Calculations with SevenNet-0 in SevenNet are used to determine the biaxial strain in the (0001) plane at which the in-plane stress of Sr2CaO3 (P-3m1) equals 2.2 GPa, within a tolerance of 0.4 GPa. Runs are available at -2.4, -1.2, +1.2 and +2.4 % and at no other settings.

Starting at +2.4 %, the value comes out as 4.0 GPa. Because the current value is too high and more stretching needs more tensile stress, the setting is moved accordingly. The run at −1.2 % gives −2.2 GPa. The last two runs suggest, by a linear estimate, a setting of about +1.4 %. The closest one available is +1.2 %, and it yields 2.1 GPa. The result falls within the tolerance, and the search stops after three runs.